The task is to find, among 10 crystals of the Cu3Au type, one with a Young's modulus of 216 GPa to within 9 GPa. Candidates are calculated one by one with PBEsol in VASP 6.6.1.

Earlier calculations give the mean nearest-neighbour distance of every candidate, as set out in the following table.

```
candidate  mean nearest-neighbour distance (Å)
Pd3Pt                                    2.744
LaPd3                                    2.935
FeNi3                                    2.465
AgRh3                                    2.720
Fe3Cu                                    2.486
NaHg3                                    3.204
LaIn3                                    3.327
MgPb3                                    3.406
AgAu3                                    2.878
NiPt3                                    2.703
```

Earlier results for crystals of the Cu3Au type show that those with a larger mean nearest-neighbour distance mostly have a lower Young's modulus. This guides the choice of candidate. The search begins with Pd3Pt, which gives 162 GPa. The result falls short of the target. The next candidate is therefore Fe3Cu, whose mean nearest-neighbour distance is smaller at 2.486 Å, and it yields 217 GPa. This crystal meets the target within the tolerance and is the one sought, found after two runs.